## Matching a set electron affinity within films with (010) faces

Among 12 films with (010) faces, the search looks for an electron affinity of 3.88 eV, within 0.10 eV. Each candidate receives its own calculation with PBEsol in SIESTA 5.4.2. The geometries rest on a prior relaxation with r2SCAN, a different method from the one used for the values.

The table below lists the band gap for each candidate, taken from earlier calculations.

| candidate | crystal structure | film | band gap (eV) |
|---|---|---|---|
| TaVO5(010) | P2_1/m | 3.7 Å | 1.815 |
| ScInN2(010) | Pmc2_1 | 6.1 Å | 1.276 |
| SiO2(010) | Cc | 8.7 Å | 1.673 |
| AlGaIn2P4(010) | Cm | 8.0 Å | 1.339 |
| ZrSiGe2O8(010) | Cmmm | 9.6 Å | 1.715 |
| BaNiF4(010) | Cmc2_1 | 14.4 Å | 0.546 |
| HfO2(010) | Pca2_1 | 15.0 Å | 3.662 |
| ScAlN2(010) | Cm | 5.1 Å | 2.060 |
| BaSnS2(010) | P2_1/c | 6.0 Å | 2.073 |
| AlGa2As3(010) | Imm2 | 12.1 Å | 0.955 |
| Na2HfZnO4(010) | C2/m | 6.3 Å | 2.439 |
| ZnHg2Te3(010) | Imm2 | 6.7 Å | 1.407 |

For films with (010) faces, earlier results link a larger band gap to a smaller electron affinity in most cases. The choice of the next candidate follows this trend.

A calculation for HfO2(010), the first candidate, gives an electron affinity of 3.33 eV. The value is too low, so Na2HfZnO4(010), with a smaller band gap of 2.439 eV, comes next and gives 2.43 eV. The step to Na2HfZnO4(010) goes the wrong way despite the rule of thumb. The band gap guides the search only roughly. Since the value lies below the target, the search picks ZnHg2Te3(010), whose band gap of 1.407 eV is smaller. It gives 3.57 eV. By a linear estimate, the target corresponds to a band gap of about 1.126 eV. Of the candidates left, ScInN2(010) with 1.276 eV comes closest and returns 3.91 eV. With this match, the search concludes after four runs.